Which biaxial strain in the (001) plane yields a minimum direct gap of 1.33 eV (within 0.01 eV) for Si3C5 (P-43m)? We answer with PBE calculations in Elk. The set of possible settings consists of -2.25, -1.5, -0.75 and 0 % and nothing in between.

The search begins at 0 %, which gives 1.42 eV. We start at the end of the available settings, and the value comes out too high. The remaining settings all lie on one side, so we take -1.5 % next and find 1.25 eV. The last two runs, joined by a straight line, reach the target near -0.79 %. The run at -0.75 %, the nearest setting, returns 1.34 eV. We accept this result, since it falls within the tolerance around the target 1.33 eV. The search ends after three runs.